# Search over biaxial strain in the (001) plane for the strain normal to the plane of Na3IO (Pm-3m)

Goal: find the biaxial strain in the (001) plane at which Na3IO (Pm-3m) has a strain normal to the plane of −0.948 %, within 0.200 %. We use SevenNet-0 calculations in SevenNet 0.13.0. The data set covers -2.4, -1.2, +1.2 and +2.4 % and no other settings.

The first run, at −2.4 %, gives 1.937 %. The last value was too high. It is known that a crystal that is stretched in a plane usually gets thinner across it. The next run therefore uses +1.2 %, and the result is −0.811 %. This is within the tolerance. The search ends here.